# Screening films that contain yttrium by band gap

Target: a band gap of 4.13 eV, within 0.10 eV. Candidates: 10 films that contain yttrium. Each is calculated in turn with PBEsol in VASP. The table lists the mean nearest-neighbour distance of each candidate, taken from earlier calculations.

```
candidate        crystal structure                     film  mean nearest-neighbour distance (Å)
YBi(001)                 rock salt                    9.4 Å                                 3.06
YOs2(10-10)               P6_3/mmc                    9.1 Å                                 2.66
Y2ScInN4(11-20)               R-3m                    6.7 Å                                 2.15
YSc2(001)                        –   8 Å, Sc at the surface                                 3.26
YSc4N5(100)                   C2/m                    9.3 Å                                 2.09
Y2O3(001)                  P-42_1c                   11.7 Å                                 2.10
YSc2InN4(100)                I-4m2                    9.3 Å                                 2.21
LuYPCl(11-20)                  R3m                    7.8 Å                                 2.66
YNbO4(001)                    P2/c                    5.3 Å                                 1.92
LaYSb2(001)                      –  12 Å, La at the surface                                 3.06
```

The choice is guided by earlier results for films that contain yttrium: where the mean nearest-neighbour distance is larger, the band gap is mostly smaller.

The search starts with Y2O3(001), which gives 2.42 eV. That is too low, so the next candidate has a smaller mean nearest-neighbour distance: YNbO4(001), at 1.92 Å. It gives 4.10 eV. A match. Search finished after two runs.